The question to be answered is which of 11 crystals that contain platinum has a density of states near the Fermi level of 0.406 states/eV per atom, within 0.010 states/eV per atom. The density of states near the Fermi level is calculated for one candidate at a time with r2SCAN+rVV10 in the unnamed code. Earlier calculations give the mean nearest-neighbour distance of the candidates, which is tabulated below.

| candidate | mean nearest-neighbour distance (Å) |
|---|---|
| PtGe (zinc blende) | 2.40 |
| PtWSe2S2 (C2/m) | 2.44 |
| Al3NiPtRu (P4mm) | 2.54 |
| NbPtSe2S2 (C2/m) | 2.47 |
| NiPtSiGe (Pmn2_1) | 2.36 |
| Al4Pt3Ir (R3) | 2.56 |
| Al3Pt2 (P-3m1) | 2.51 |
| PtMoS4 (C2/m) | 2.41 |
| Pt2SeS (P-6m2) | 2.59 |
| Fe2NiPt5 (I4/mmm) | 2.70 |
| Ni3Pt (Cu3Au type) | 2.55 |

Earlier results for crystals that contain platinum show that those with a larger mean nearest-neighbour distance mostly have a higher density of states near the Fermi level. This is used to guide the choice of the next candidate. The first candidate is Ni3Pt, and its density of states near the Fermi level is found to be 1.216 states/eV per atom. This is too high, so a crystal with a smaller mean nearest-neighbour distance is taken next: NiPtSiGe, whose mean nearest-neighbour distance is 2.36 Å. It gives 0.270 states/eV per atom. If the last two results are joined by a straight line, the target corresponds to a mean nearest-neighbour distance of roughly 2.39 Å. Among those not yet calculated, PtGe (2.40 Å) is nearest, and the result is 0.405 states/eV per atom. This result is within the tolerance of the target, so the search among the crystals is complete.